Among 11 crystals that contain aluminium, a crystal with a minimum direct gap of 1.866 eV, within 0.200 eV, was sought. Candidates were calculated one after another using DD-PBE0 in the unnamed code. These calculations started from structures that had already been relaxed with r2SCAN. Each candidate is listed below with its mean atomic mass, which was known before the search.

```
candidate  structure  mean atomic mass (u)
AlGaSe5          I-4                  70.2
AlGaTe5          I-4                 105.0
AlAgS2         I-42d                  49.7
AlAuS2         I-42d                  72.0
NaAlS2         I-42d                  28.5
AlGaS5           I-4                  36.7
AlAuSe2        I-42d                  95.5
LiAlS2         I-42d                  24.5
NbAlO4          C2/m                  30.6
Al2Se2S         Imm2                  48.8
ZnAlSbSe         R3m                  73.3
```

The choice was guided by earlier results for crystals that contain aluminium: in most of them, a higher mean atomic mass came with a smaller minimum direct gap. The first calculation, for NaAlS2, gave 5.576 eV. The result was above the target, so the next candidate had a higher mean atomic mass. This was ZnAlSbSe (73.3 u), which gave 0.836 eV. A straight line through the last two results put the target at a mean atomic mass of about 63.6 u. Of the remaining candidates, AlGaSe5 came nearest, with 70.2 u, and it gave 2.348 eV. To bring the value down toward the target, AlAuS2 was taken next for its higher mean atomic mass of 72.0 u. The result was 1.856 eV. The tolerance was met with this crystal, and the search ended.